The task was to find a crystal with a density of 3.708 g/cm³, within 0.200 g/cm³, among 14 crystals of space group P-6m2 that contain nitrogen. Calculations used LDA in CP2K, one crystal after another. For each candidate, the mean atomic mass was known in advance. The table gives it.

| candidate | mean atomic mass (u) |
|---|---|
| Sc3AlN4 | 27.2 |
| Ti4Al2CN | 33.9 |
| AlGa5N6 | 38.3 |
| MgSiN2 | 20.1 |
| YAlN2 | 36.0 |
| BN | 12.4 |
| Mg2MoN2Cl | 34.7 |
| Al2PN | 24.7 |
| InN | 64.4 |
| Mg2MoN2F | 31.9 |
| AlB5N6 | 13.8 |
| Mn2AsN | 49.7 |
| ZnSiN2 | 30.4 |
| V2SiS2N2 | 31.7 |

Earlier results for crystals of space group P-6m2 that contain nitrogen showed a pattern. Those with a higher mean atomic mass mostly had a higher density. This guided the choice.

BN was calculated first. The density was 2.364 g/cm³. The value fell short, so we moved to a higher mean atomic mass. Al2PN, at 24.7 u, gave 2.594 g/cm³. The result was below the target. We chose Ti4Al2CN, whose mean atomic mass was higher at 33.9 u. It gave 4.373 g/cm³. The linear estimate gave a mean atomic mass of about 30.5 u. ZnSiN2, at 30.4 u, was the nearest candidate left. Its result was 4.503 g/cm³. This time the rule of thumb failed. ZnSiN2 was further from the target. So mean atomic mass was not all that counted, and we continued. Since that's too high, we look for a lower mean atomic mass. For Sc3AlN4 the mean atomic mass is 27.2 u, and the result is 3.738 g/cm³. This was the crystal we were looking for. The search stopped.